Suppose we need GaIn2As3 (I-4m2) with a density of 5.310 g/cm³, within 0.007 g/cm³. Which biaxial strain in the (001) plane achieves this? Calculations with PBE in GPAW 26.7.0 will tell. Calculations are available only at the following settings: -2.4, -1.6, -0.8 and 0 %.

To start, we try 0 %, which gives 5.266 g/cm³.

Recall that stretching a crystal usually lowers its density. The value so far being too low, the next run takes -1.6 %, and the result is 5.354 g/cm³.

The linear estimate from the last two runs is about -0.80 %. Taking the nearest setting, -0.8 %, we find 5.309 g/cm³.

Here the result meets the target within the tolerance, and the search is complete after three runs.